The question is which of 12 crystals that contain molybdenum has a Young's modulus of 468 GPa, within 10 GPa. The Young's modulus is calculated with PBEsol in the unnamed plane-wave code, one candidate at a time. Earlier calculations have already provided the formation energy of every candidate, summarised in the table that follows.

```
candidate          formation energy (eV/atom)
TaCo2Mo (Cmmm)                        -0.0599
Zr2MoC2N (P3m1)                       -0.8510
TaWMo2N2 (P4mm)                       -0.5690
NbMoN2 (P6_3/mmc)                     -0.9421
TaWMoP3 (R3)                          -0.7537
MoAs (NiAs type)                      -0.2522
Nb2Co3Mo (R-3m)                       -0.1297
HfMoSi (Fmmm)                         -0.5447
Nb5WMo4 (P4/mmm)                      -0.1126
HfMoN2 (Pnnm)                         -1.0704
PtWMo2 (P4/mmm)                       -0.0837
TaRh6Mo (P-6m2)                       -0.4413
```

Within crystals that contain molybdenum, previous results suggest that a higher formation energy usually comes with a lower Young's modulus, so the formation energy serves as a guide. The search opens with TaCo2Mo, for which the result is 229 GPa. As the result is too low, the search moves to a lower formation energy and takes Zr2MoC2N (-0.8510 eV/atom), which comes out at 420 GPa. A straight line through the last two results puts the target at a formation energy of about -1.0498 eV/atom. Of the candidates left, HfMoN2 comes nearest, at -1.0704 eV/atom, and gives 474 GPa. The value is close enough to the target of 468 GPa, so the search ends with this crystal.